Finding the biaxial strain in the (0001) plane that gives ScGaN2 (P3m1) a target mean nearest-neighbour distance

This page tracks a search for the biaxial strain in the (0001) plane that brings the mean nearest-neighbour distance of ScGaN2 (P3m1) to 1.9879 Å within 0.0009 Å, with each run done in VASP 6.6.1 at the PBEsol level. The calculations can only be carried out at -2, -1, 0, +1 and +2 %, so the answer has to come from among these settings.

Starting from 0 %, the result is 1.9836 Å. Our current value is too low. Physics points the way here: stretching a crystal usually moves its atoms apart. Following that, we moved to +2 % and obtained 1.9929 Å. A straight line through the last two runs reaches the target at about +0.9 %. The nearest available setting is +1 %, and it gives 1.9883 Å. With that, the result sits within the tolerance of the target, and the search closes after three runs.